### A target minimum direct gap among crystals of space group P4mm

Calculations with r2SCAN in VASP are made one candidate at a time, to find which of 12 crystals of space group P4mm has a minimum direct gap of 2.088 eV, within 0.100 eV.

Previous calculations supply the formation energy for all of the candidates, collected here.

| candidate | formation energy (eV/atom) |
|---|---|
| Y3AlIn2N6 | −1.1101 |
| YScIn2N4 | −1.0030 |
| CaZrPb2O6 | −2.2706 |
| CaHfPb2O6 | −2.3191 |
| ZnPbO2 | −1.2168 |
| LaAg2SbSe2O2 | −1.4221 |
| K2TaNbO6 | −2.8875 |
| BaSrTi2O6 | −3.4385 |
| YScGa2N4 | −1.0673 |
| NaHf2BiO6 | −2.9127 |
| CaSnO3 | −2.4082 |
| YScAl2N4 | −1.5703 |

A useful pattern holds for crystals of space group P4mm in earlier results: a higher formation energy mostly comes with a smaller minimum direct gap. First up is YScGa2N4, with a result of 0.926 eV. To bring the value up, a crystal with a lower formation energy is chosen: CaZrPb2O6, at −2.2706 eV/atom. It gives 2.059 eV. This is the crystal the search was looking for, found after two runs.